The question is at which biaxial strain in the (0001) plane the volume per atom of Li2FeP2S6 (P312) reaches 18.282 Å³, within 0.020 Å³. We answer it with PBEsol calculations in GPAW 26.7.0. For this question, the choice is limited to 0, +0.5, +1 and +1.5 %, since those are the only settings at which runs are possible.

At 0 %, the result is 18.022 Å³. At this point the result is too low. It is known that stretching a crystal usually gives it more volume. Following that, the next run uses +1 %, and the value there is 18.280 Å³. That meets the target within the tolerance, which ends the search after two runs.